For Mg2Si (antifluorite), the strain along [111] under uniaxial stress yielding a band gap of 0.21 eV to within 0.01 eV is sought. RPBE calculations with VASP are used for this purpose. The accessible settings were limited to 0, +1, +2 and +3 %, and no intermediate values were considered.

The search is started at 0 %, where 0.27 eV is obtained. The value from the first run at an extreme setting was found to be too high, which left settings on one side only. +2 % was taken next and gave 0.20 eV. The result falls within the tolerance, and the search was terminated at this point. An interpolated setting of about +1.71 % is obtained for a value of exactly 0.21 eV.